Problem: which of 13 crystals that contain lanthanum has a volume per atom of 18.49 Å³, to within 0.90 Å³? We calculate the volume per atom with r2SCAN in VASP 6.6.1, one candidate at a time. Below is the mean atomic mass of each candidate, known before the search starts.

```
candidate,mean atomic mass (u)
LaPb2Bi (P4/mmm),191
LaTiO3 (P3m1),47
LaYSb2 (P4/mmm),118
La2BeSb2Se (P-6m2),102
La2YAl3O9 (P4/mmm),39
LaYH6O6 (P-6),24
La2Zn6Ge3 (P-62m),81
LaLuO3 (R-3c),72
La2ScGaO6 (Fm-3m),49
CaLaNi2S6 (Fm-3m),49
Ca2LaRuO6 (C2/m),42
LaSO (Cmce),62
LaGeNO2 (Pmma),52
```

Previous results for crystals that contain lanthanum indicate that the volume per atom is mostly larger when the mean atomic mass is higher. That helps us choose among the candidates.

Our first candidate, La2YAl3O9, gives 10.55 Å³. As the value falls short of the target, the next candidate is chosen with a higher mean atomic mass. This is La2Zn6Ge3 (81 u), which yields 19.18 Å³. We have found the crystal we were looking for, after two runs.